The aim is to find which of 14 crystals that contain zinc has a minimum direct gap of 0.759 eV, within 0.060 eV. The minimum direct gap is calculated for one candidate at a time with PBEsol in SIESTA. The following table gives the known mean atomic mass of every candidate.

| candidate | mean atomic mass (u) |
|---|---|
| MgZn4CdS6 (R3m) | 49.2 |
| Mg2Zn3Te3Se2 (R3m) | 78.5 |
| K4ZnAs2 (R-3m) | 53.1 |
| Mg3Zn2CdTe6 (P3m1) | 90.1 |
| HfZnSb2 (R3m) | 121.8 |
| Zn3Te2Se (P3m1) | 88.4 |
| Zn3Cd2Te3Se2 (R3m) | 96.2 |
| ZnCdSeS (I2_12_12_1) | 72.2 |
| LiZnP (half-Heusler) | 34.4 |
| ZnGeN2 (Pna2_1) | 41.5 |
| ZnHg2S3 (P3m1) | 93.8 |
| Zn3CdSe4 (R3m) | 78.1 |
| Mg2ZnCdTe4 (Cm) | 92.1 |
| ZnGa2Te4 (I-4) | 102.2 |

For crystals that contain zinc, earlier results indicate that the minimum direct gap is mostly smaller when the mean atomic mass is higher. This rule guided the next choice.

Starting with Zn3CdSe4, the calculated minimum direct gap is 0.906 eV. Since the value is too high, the next candidate should have a higher mean atomic mass. Zn3Te2Se (88.4 u) is chosen and gives 0.768 eV. The result matches the target of 0.759 eV, so this is the crystal sought. The search took two runs.